## Search over biaxial strain in the (0001) plane for a target maximum zone-centre phonon frequency without LO shift in ZnSiN2 (R3m)

Goal: a maximum zone-centre phonon frequency without LO shift of 1029 cm⁻¹ (within 2 cm⁻¹) for ZnSiN2 (R3m), reached by changing the biaxial strain in the (0001) plane. Calculations were done with PBEsol in VASP. Only the settings -2.4, -1.6, -0.8 and 0 % were available for the runs.

We started at -1.6 %, which gave 1019 cm⁻¹. The value fell short of the target. To find the direction, we added a run at 0 % and obtained 999 cm⁻¹. A straight line through the last two runs reached the target at about -2.40 %. The nearest available setting was -2.4 %, which gave 1029 cm⁻¹. That result met the target of 1029 cm⁻¹, and no further runs were made.